For AlGaSeS (P3m1), we seek the biaxial strain in the (0001) plane giving a maximum zone-centre phonon frequency without LO shift of 474.4 cm⁻¹, with a tolerance of 1.0 cm⁻¹, from PBE+D3(BJ) calculations carried out in VASP. Calculations are available only at -1.2, 0, +1.2 and +2.4 %.

The calculation at -1.2 %, the starting point, gives 481.1 cm⁻¹. Because the first run, at the end of the range, produced a value above the target, the search continued on the only side left. The run at 0 % gave 474.3 cm⁻¹.

The target of 474.4 cm⁻¹ is thus met within the tolerance, and the search stops here. An interpolation between the runs puts the setting for exactly 474.4 cm⁻¹ at about -0.02 %.